The task is to find, among 14 crystals that contain antimony, a crystal whose mean nearest-neighbour distance is 2.538 Å. A deviation of 0.040 Å is allowed. The calculations use PBEsol in VASP 6.6.1, one crystal after another. The mean atomic mass of each candidate is already known. It is listed below.

```
candidate,structure,mean atomic mass (u)
AlB2SbP2,I-4m2,39
Al3GaInSb5,Cm,87
AgSbTe2,R-3m,121
Al2B3SbN4,Cm,26
Ca2HgSb,Heusler,101
GaSbN2,P3m1,55
Ca4SbAs,I4mm,59
InAu4Sb,R3,171
Al2In4Sb2AsP3,Cm,77
Al4BSb2As3,Imm2,59
Zn2SbI,P-6m2,95
Al4Sb3N,P-43m,61
WSb2,Pa-3,142
Al2GaIn2Sb5,C2,96
```

Earlier results for crystals that contain antimony show that those with a higher mean atomic mass mostly have a larger mean nearest-neighbour distance. We use this to choose the next candidate.

Start with Zn2SbI. Its mean nearest-neighbour distance is 2.825 Å.

The value is above the target. The next candidate should have a lower mean atomic mass. We take Al4Sb3N, whose mean atomic mass is 61 u. The result is 2.240 Å.

By a linear estimate, the target needs a mean atomic mass of about 78 u. The nearest crystal left is Al2In4Sb2AsP3, with 77 u. Its value is 2.517 Å.

The search ends here, since this crystal is the one we looked for.